### Searching sheets that contain iodine for a chosen electron affinity

Our goal is an electron affinity of 3.77 eV, within 0.06 eV, among 9 sheets that contain iodine. We compute the electron affinity of one candidate after another with PBE+D3(BJ) in the unnamed code.

From earlier calculations, each candidate has the following band gap:

| candidate | form | band gap (eV) |
|---|---|---|
| LaYI2O2 | 2 layers | 3.54 |
| CrI3 | 2 layers | 1.17 |
| CaCdI4 | 4 layers | 2.36 |
| BiSbS2I2 | single layer | 1.63 |
| NbI2O | 2 layers | 0.79 |
| PbI2 | single layer | 2.59 |
| SrIF | single layer | 4.61 |
| CaPb3I8 | single layer | 2.80 |
| MgCdI4 | 4 layers | 2.27 |

Earlier results for sheets that contain iodine show that those with a larger band gap mostly have a smaller electron affinity. We use this to guide the choice. We start with LaYI2O2, whose electron affinity comes out at 2.80 eV. That is too low, so we turn to a crystal with a smaller band gap: MgCdI4, with 2.27 eV. It gives 3.96 eV. The last two results, on a straight line, place the target at a band gap near 2.48 eV. PbI2 lies closest with 2.59 eV and gives 3.74 eV. This crystal meets the requirement, and we end the search.